The question is which of 10 crystals of space group P3m1 that contain nitrogen has a band gap of 2.2 eV, within 0.1 eV. The band gap is calculated for one candidate at a time with HSE06 in the unnamed plane-wave code. Relaxation of the structures was done separately, with PBEsol. The following table lists each candidate with its mean atomic mass.

| candidate | mean atomic mass (u) |
|---|---|
| YAlAsN | 51.20 |
| MgGeN2 | 31.24 |
| RuW3N4 | 88.58 |
| AlGa2In3N6 | 49.58 |
| Y3ScIn4B4N12 | 40.93 |
| ScAlIn4As5N | 76.65 |
| Al5GaN6 | 24.06 |
| Ga3InN4 | 47.50 |
| Y3ScAl4In4N12 | 43.62 |
| VW3N4 | 82.31 |

This search draws on earlier results for crystals of space group P3m1 that contain nitrogen. In those, the band gap was mostly smaller when the mean atomic mass was higher. The next candidate is chosen accordingly.

The search starts with Y3ScIn4B4N12. The result is 1.2 eV. The value is too low. The search moves to a lower mean atomic mass. For Al5GaN6, with 24.06 u, the result is 4.8 eV. The linear estimate from the last two results is a mean atomic mass of roughly 36.24 u. MgGeN2, with 31.24 u, is the closest of those left, and its result is 1.4 eV. The search ends without a match. The results so far and the rule that guided the search place the wanted mean atomic mass between 24.06 u and 31.24 u. No untried candidate has a mean atomic mass in that range. The closest result was that of MgGeN2, at 1.4 eV.